We look for the share of Ga replaced by Al that brings the linear thermal expansion coefficient at 300 K of GaSb (zinc blende) to 4.2 ×10⁻⁶/K, to within 0.2 ×10⁻⁶/K, with PET-OMAD-S calculations run in UPET. You can run the calculation at 0, 25, 50, 75 and 100 %, but at no other setting.

At 0 %, the first result is 6.8 ×10⁻⁶/K. The first run used an end setting of the range and its result was too high, so only settings on one side remain. The next is 50 %, which gives 5.4 ×10⁻⁶/K.

The linear estimate from the last two runs is about 93 %, so the next run is at 100 %, the closest available setting: 2.6 ×10⁻⁶/K. A straight line through the last two runs reaches the target near 71 %. The nearest available setting is 75 %, which gives 4.2 ×10⁻⁶/K. That meets the target 4.2 ×10⁻⁶/K within the tolerance. Search complete after four runs.

All runs described above appear below in the order in which they were carried out.

```
share replaced (%)  linear thermal expansion at 300 K (×10⁻⁶/K)
0                                                           6.8
50                                                          5.4
100                                                         2.6
75                                                          4.2
```